The task is to find, among 11 crystals of space group Cm that contain nitrogen, one with a band gap of 0.4 eV, within 0.1 eV. Candidates are calculated one by one with WC in Quantum ESPRESSO. Before these calculations, the structures had been relaxed with PBEsol.

Already known for all candidates is the mean atomic mass, listed here:

```
candidate   mean atomic mass (u)
YSc5GaN7                      34
Al2GaIn3N6                    46
Ga7As2P3N2                    54
Hf2Ti3TaN6                    64
Al7As2P3N2                    33
SiGeN2O                       29
GaIn3N4                       59
TaNbN                         96
YScN2                         40
Y3Al2InN6                     43
LaSc5GaN7                     38
```

We rely on a trend seen in crystals of space group Cm that contain nitrogen. There, the band gap is mostly smaller when the mean atomic mass is higher. The trend applies only to crystals of space group Cm that contain nitrogen. We start with SiGeN2O, which gives 3.7 eV. Since the result is too high, the next choice is TaNbN, with a higher mean atomic mass of 96 u. The calculation gives 0.0 eV. Below target. We move to a lower mean atomic mass and calculate Hf2Ti3TaN6, at 64 u. This gives 0.0 eV. Since the result is too low, the next choice is Ga7As2P3N2, with a lower mean atomic mass of 54 u. The calculation gives 0.4 eV. This crystal meets the target. No further candidates are needed.